This section searches 12 crystals of space group R3 for a band gap of 4.484 eV, with a tolerance of 0.100 eV. The band gap is calculated for each candidate in turn, with G0W0@PBEsol in VASP. All structures used here had previously been relaxed with PBEsol. The table below gives the mean atomic mass of every candidate, which is known in advance.

\begin{tabular}{lr}
\hline
candidate & mean atomic mass (u) \\
\hline
AlGa2InO6 & 37.72 \\
Al2GaInSe6 & 71.23 \\
MgZn2O3 & 33.84 \\
AlGaO3 & 28.94 \\
ScAlGaInO6 & 35.25 \\
Mg2HfTiO6 & 37.10 \\
YScAlInO6 & 37.17 \\
AlIn3O6 & 46.74 \\
Li2TiMoO6 & 25.37 \\
Sc2AlGaO6 & 28.26 \\
ScGaIn2O6 & 44.03 \\
Al3InO6 & 29.18 \\
\hline
\end{tabular}

In earlier results for crystals of space group R3, mean atomic mass and band gap have mostly moved in opposite directions, a higher mean atomic mass going with a smaller band gap. This helps decide which candidate to try. For the first candidate, AlGaO3, the result is 6.201 eV. That is too high, so a crystal with a higher mean atomic mass comes next: ScGaIn2O6, whose mean atomic mass is 44.03 u. It gives 3.815 eV. A linear estimate places the target at a mean atomic mass of about 39.80 u. The nearest candidate still available is AlGa2InO6, with 37.72 u, and its result is 4.444 eV. That matches the target of 4.484 eV, and the search stops with this crystal.